Among 14 crystals that contain oxygen, which one has a transverse speed of sound of 2.8 km/s, within 0.1 km/s? I find out with SevenNet-0 calculations in SevenNet 0.13.0, one crystal at a time. Below is the mean atomic mass of all candidates, known before the search.

```
candidate          structure  mean atomic mass (u)
MgZnCu2O4               P3m1                    35
Li2Ta2PbO7            I4/mmm                    58
ZrTi2NbO8               Imm2                    34
NbVSn2O8                Immm                    42
Sr2TaBiO6                R-3                    66
Al4SiSnO10              Amm2                    26
YAlO3       cubic perovskite                    33
La2YCu3O6               C2/m                    54
BaSrZrTiO6              Pmm2                    46
Sc2Al2SiO8              C2/m                    23
Zr3NbO8                 R-3m                    41
LaSc2BiO6              P-3m1                    53
ScInSi2O7               C2/c                    30
Ba2TaRuO6              Fm-3m                    65
```

For crystals that contain oxygen, a higher mean atomic mass has mostly gone with a lower transverse speed of sound in earlier results, and this guides my choice.

Starting with Zr3NbO8, I find 3.8 km/s.

This is too high, so I take a crystal with a higher mean atomic mass next: Li2Ta2PbO7, whose mean atomic mass is 58 u. It gives 3.0 km/s.

The last two results, joined by a straight line, point to a mean atomic mass of about 62 u. I pick Ba2TaRuO6, the nearest remaining candidate with 65 u, which gives 2.8 km/s.

So this crystal is the one I wanted, and I stop here.